A screen of crystals of space group P6_3mc for a chosen band gap

To find a crystal with a band gap of 2.008 eV (tolerance 0.080 eV) among 9 crystals of space group P6_3mc, we calculated candidates individually with revPBE in GPAW 26.7.0. The crystal structures used here had previously been relaxed with PBE. Known values of the mean atomic mass for all candidates are given in the following table.

```
candidate	mean atomic mass (u)
HgS	116.3
SiPb3	162.4
CdS	72.2
ZnS	48.7
MgCd2Se3	81.0
MgZn2O3	33.8
SiGe3	61.5
SiC3	16.0
SiSn3	96.1
```

In earlier results for crystals of space group P6_3mc, those with a higher mean atomic mass were mostly found to have a smaller band gap, and the candidates were selected accordingly. The first candidate, MgZn2O3, gives a band gap of 1.378 eV. Next, SiC3 was chosen for its lower mean atomic mass of 16.0 u, since the previous value was too low. It yields 2.011 eV. The search among crystals stopped here, with the sought crystal identified after two runs.